Target: a mean nearest-neighbour distance of 2.637 Å (within 0.002 Å) for VZn3 (Cu3Au type). The pressure is varied and each setting is calculated with PBEsol in VASP 6.6.1. The answer is limited to the computed settings, which are 0, 2, 4 and 8 GPa.

First run: 0 GPa, giving 2.663 Å. So far the value is too high. It is known that pressure usually brings the atoms closer together. Accordingly 2 GPa is tried next and yields 2.650 Å. A linear estimate through the last two points gives about 4.0 GPa, so the next run is at 4 GPa. It yields 2.638 Å. This satisfies the tolerance. No more settings are tried.

The runs described above appear in the following table in order of execution.

| pressure (GPa) | mean nearest-neighbour distance (Å) |
|---|---|
| 0 | 2.663 |
| 2 | 2.650 |
| 4 | 2.638 |